A search among crystals of space group P4/mmm for a given volume per atom

Among 14 crystals of space group P4/mmm, one with a volume per atom of 9.27 Å³, within 0.80 Å³, is sought. Calculations with PBE in the unnamed plane-wave code are run one candidate at a time. The following table lists the candidates with their mean atomic mass, known beforehand.

```
candidate  mean atomic mass (u)
Ta5F2                     134.7
Al6CoNi5                   42.9
InBiO                     113.3
Rb3Ti3I                    75.3
Zr4W                      109.7
BiH4                       42.6
Ta3Ag                     162.7
Zn2BeO3                    31.3
V                          50.9
Mg3O                       22.2
MoSi7                      36.6
Na2W5                     137.9
TiH5                        8.8
Hf5S3                     123.6
```

We choose candidates using a trend in earlier results for crystals of space group P4/mmm. In these, the volume per atom is mostly larger when the mean atomic mass is higher.

For Ta3Ag, the first candidate, the calculated volume per atom is 17.92 Å³.

The value exceeds the target. Hf5S3, whose mean atomic mass is lower at 123.6 u, is calculated next. It gives 29.23 Å³.

This goes against the rule of thumb. Hf5S3 moved the result away from the target, so other factors besides the mean atomic mass matter. The search continues. Since the value is too high, we move to a lower mean atomic mass. The candidate is BiH4 (42.6 u), which gives 9.68 Å³.

This crystal meets the target. The search took three runs.